The question is this. At what pressure does the minimum direct gap of B2SbAs (P-4m2) reach 1.02 eV, within 0.01 eV? We answer it with PBEsol calculations in SIESTA 5.4.2. Calculations can be run at 0, 4, 8 and 12 GPa, and at no other setting.

A first calculation at 4 GPa gives 0.98 eV. The result lies below the target, and one run gives no direction. So we also run at 12 GPa, which gives 0.91 eV. A straight line through the last two runs reaches the target at about -0.6 GPa. The nearest setting available is 0 GPa. It gives 1.02 eV. That is close enough to 1.02 eV. The search stops after three runs.